### Worked example: the pressure at which Sr2TiO4 (I4/mmm) reaches a given volume per atom

Worked exercise: using rigid-ion Morse in LAMMPS 22 Jul 2025, determine the pressure for which the volume per atom of Sr2TiO4 (I4/mmm) equals 13.64 Å³ to within 0.04 Å³. We are restricted to the settings 0, 2, 4 and 8 GPa, since runs are possible at these and at no others.

Starting at 0 GPa, the result is 13.84 Å³. As the current value is too high and pressure lowers the volume per atom, the search moves to 2 GPa. This gives 13.62 Å³. This lies within the tolerance, so we are finished after two runs. By interpolation between the runs made, the value would equal 13.64 Å³ at roughly 1.82 GPa.